Crystals of space group R3: screening for a target band gap

Which of 11 crystals of space group R3 has a band gap of 3.1 eV, within 0.2 eV? We calculate the band gap one candidate at a time with PBE0 in VASP 6.6.1. We relax the crystal structures with PBEsol before these calculations.

We already know the mean atomic mass of all candidates, as the following table shows.

| candidate | mean atomic mass (u) |
|---|---|
| Sc3AlO6 | 26 |
| YSc2InO6 | 39 |
| ScFeBi2O6 | 61 |
| YGa3O6 | 39 |
| Al3GaO6 | 25 |
| Mg2TiSiO6 | 22 |
| Hf3Ge3N8 | 62 |
| TiFe2PbO6 | 46 |
| NaLiBi2O6 | 54 |
| MgZn2O3 | 34 |
| Sc2AlGaO6 | 28 |

Among crystals of space group R3, a higher mean atomic mass mostly goes with a smaller band gap, according to earlier results. The search uses this to pick candidates.

1. The search begins with Sc2AlGaO6. Its band gap is 7.3 eV.
2. The result is too high, so we move to a crystal with a higher mean atomic mass: ScFeBi2O6, with 61 u. It gives 4.1 eV.
3. Too high. We therefore turn to Hf3Ge3N8, whose mean atomic mass is higher at 62 u, and obtain 3.2 eV.

With this result the crystal matches 3.1 eV, and the search stops after three runs.